## Exercise: the pressure that gives SnSiO4 (Pmma) a chosen effective electron mass

At what pressure is the effective electron mass of SnSiO4 (Pmma) equal to 0.560 mₑ, within 0.005 mₑ? We answer with PBE runs in GPAW. The geometries come from an earlier relaxation with another method, r2SCAN. The search is restricted to 0, 1.5, 3, 4.5 and 6 GPa, since no other settings can be run.

We begin at 0 GPa and obtain 0.545 mₑ. An end setting was used first and its value is too low. Only one side is left to search, and 1.5 GPa comes next, with 0.571 mₑ. Between 0 GPa and 1.5 GPa the result passes 0.560 mₑ, but no available setting lies within the tolerance. Best: 1.5 GPa, giving 0.571 mₑ. A straight line through the two results gives about 0.9 GPa for 0.560 mₑ.